This search goes through 11 crystals that contain germanium one at a time, calculating the mean nearest-neighbour distance with r2SCAN in the unnamed code, until one reaches 1.82 Å within 0.03 Å.

Below, for each candidate, is its mean atomic mass, which is known beforehand.

```
candidate,structure,mean atomic mass (u)
Sr3GeSe,P3m1,83
Be2Ge,antifluorite,30
InNi4Ge3,Im-3m,71
V3GeN,Cmcm,48
TiGe3O8,P-4m2,33
SiGe4SnN8,Pm,39
Ni2PtSi2Ge,Pmm2,74
SiGe,C2/c,50
Ti2MoSi4Ge2,C222,50
Ni2PdRuSi2Ge2,Pm,66
Si3Ge4Sn,I-42m,62
```

Earlier results for crystals that contain germanium show that those with a higher mean atomic mass mostly have a larger mean nearest-neighbour distance, which guides the choice here.

Starting with Si3Ge4Sn: 2.43 Å.

Above target, hence a candidate with a lower mean atomic mass: TiGe3O8, with 33 u, giving 1.73 Å.

Linear estimate from the last two results: a mean atomic mass of about 37 u. The closest remaining candidate is SiGe4SnN8, at 39 u, which gives 1.82 Å.

This is the crystal we were looking for, so the search stops here.